### Finding a given bulk modulus among crystals that contain germanium

Which of 15 crystals that contain germanium has a bulk modulus of 203.70 GPa, within 8.00 GPa? I calculated the bulk modulus for one candidate at a time, using PBEsol in the unnamed plane-wave code.

Previous calculations provide the volume per atom for all candidates, as follows:

| candidate | volume per atom (Å³) |
|---|---|
| Mg2SiGeO6 (R3) | 9.306 |
| GeO2 (P3_221) | 13.638 |
| TiSiGeSnO8 (Imm2) | 9.927 |
| Mn3Ge (Pm-3n) | 11.143 |
| HfGe2SnO8 (I-4) | 10.345 |
| WMoSi2Ge2 (Cmmm) | 14.097 |
| Pt4SiGe (C2/m) | 15.854 |
| Cs2GePbI6 (Fm-3m) | 44.075 |
| Pt2SiGe (P4mm) | 15.035 |
| NiGe2 (fluorite) | 15.168 |
| Si3Ge2SnN8 (C2/m) | 9.638 |
| TiMoGe2 (P4mm) | 15.200 |
| ZrNiGe (half-Heusler) | 16.435 |
| Sc2Ga4FeGe2 (I4/mmm) | 16.689 |
| Si5Ge3 (Pmm2) | 20.960 |

The choice of candidates rests on earlier results for crystals that contain germanium: those with a larger volume per atom mostly have a lower bulk modulus.

For Pt2SiGe, the first candidate, the result is 183.16 GPa. Too low. I moved to a smaller volume per atom with WMoSi2Ge2 (14.097 Å³), which gives 205.44 GPa. So this crystal is the one that was wanted, and no further candidates need to be checked.